Goal: among 10 films that contain selenium, one with an ionisation energy of 4.2 eV, within 0.1 eV. The ionisation energy is calculated per candidate with PBEsol in CP2K. The geometries used here come from earlier relaxations with PBE.

Known values of the band gap from earlier calculations are given for all candidates in the table below.

```
candidate,crystal structure,film,band gap (eV)
Na3PSe4(001),P-42_1c,11.2 Å,1.4
SrSnSe2(11-20),R-3m,4.4 Å,2.0
Cd5Te4Se(010),R3m,4.6 Å,2.0
NaBiSeS(100),Pmn2_1,4.2 Å,1.3
Cd6Te5Se(10-10),P31m,6.9 Å,1.7
MgZnSe2(11-20),P3m1,6.2 Å,2.4
SnSe(001),rock salt,9.1 Å,0.3
TeSe(100),C2,22.0 Å,0.6
Si2SeO3(0001),–,"7 Å, Se at the surface",2.2
Cs2Se3(100),Cmc2_1,16.2 Å,0.8
```

Among films that contain selenium, a larger band gap has mostly gone with a higher ionisation energy in earlier results. The search uses this to choose candidates. We start with Cd5Te4Se(010) and obtain an ionisation energy of 5.5 eV. Since the value is above the target, the next choice is Cs2Se3(100), whose band gap is smaller at 0.8 eV. The result is 4.4 eV. Drawing a straight line through the last two results gives a band gap of about 0.6 eV for the target. Next, then, is TeSe(100) (0.6 eV), with 5.3 eV. With TeSe(100) the result got worse, contrary to the rule of thumb. This shows that the band gap is only a rough guide. We continue. We need a lower value and therefore a smaller band gap. The next candidate, SnSe(001) (0.3 eV), yields 4.3 eV. This crystal meets the target of 4.2 eV, and the search stops here.